The question is at which biaxial strain in the (0001) plane the volume per atom of Si3Ge3N8 (R3) reaches 10.91 Å³, within 0.02 Å³. I answered it with PET-OMat-S calculations in UPET. We can run the calculations at 0, +0.75, +1.5 and +2.25 % and at no other setting.

The first run is at 0 % and gives 10.68 Å³. So far the value is too low. The next setting follows from the fact that stretching a crystal usually gives it more volume, which points to +0.75 %. Its result is 10.80 Å³. A straight line through the last two runs reaches the target at about +1.44 %. The nearest available setting is +1.5 %, which gives 10.92 Å³. That meets the target within the tolerance, and the search ends there.